The goal is to find, among 12 crystals that contain lead, one with a formation energy of −0.7512 eV/atom to within 0.0400 eV/atom. We compute the formation energy candidate by candidate, using PET-MAD-S 1.6 in UPET.

Earlier calculations have the mean nearest-neighbour distance for all the candidates, listed below.

```
candidate	structure	mean nearest-neighbour distance (Å)
ZnPb2Te3	I4/mmm	2.90
ZnBePb2As4	P1	2.41
SiPb3	R3m	2.76
GePb2C	R3m	2.43
In3Ag3PbSb	Pm	2.83
HgPbSe2	P4/mmm	2.99
PbBi2Te2S2	I-4m2	2.93
Li2AgPb	F-43m	2.90
MgPb3Te2Se2	R3m	3.04
SrPbF4	P4/mmm	2.53
SiSnPb	P3m1	2.70
Si3Ge4Pb	R3m	2.44
```

Going by earlier results for crystals that contain lead, those whose mean nearest-neighbour distance is larger mostly have a formation energy that is lower. That steers the next pick. First up is SiSnPb, at 0.3405 eV/atom. The result exceeds the target, and the search turns to a larger mean nearest-neighbour distance. The choice is ZnPb2Te3, at 2.90 Å, which yields −0.3691 eV/atom. If the change between the last two results were linear, the target would sit at a mean nearest-neighbour distance of about 3.01 Å. Among those left, HgPbSe2 is closest at 2.99 Å. It gives −0.3676 eV/atom. So HgPbSe2 is a step the wrong way, which tells us there's more to this than the mean nearest-neighbour distance. The next candidate, MgPb3Te2Se2, has a larger mean nearest-neighbour distance, namely 3.04 Å, since the last result was too high. Its value is −0.7249 eV/atom. This is the crystal that meets −0.7512 eV/atom, and we stop.